**Finding the pressure at which Ta (bcc) reaches a target mean nearest-neighbour distance**

Calculations with r2SCAN in GPAW were used to determine the pressure at which Ta (bcc) attains a mean nearest-neighbour distance of 2.85 Å, within 0.01 Å. Within this study, runs can be made at 0, 4, 8 and 12 GPa and at no other setting.

We started at 0 GPa, which gives 2.87 Å. At this stage the result was too high. It is known that pressure usually brings the atoms closer together, so 4 GPa was chosen next, giving 2.85 Å. Since this result is within the tolerance, no further runs were needed. In total, the search took two runs.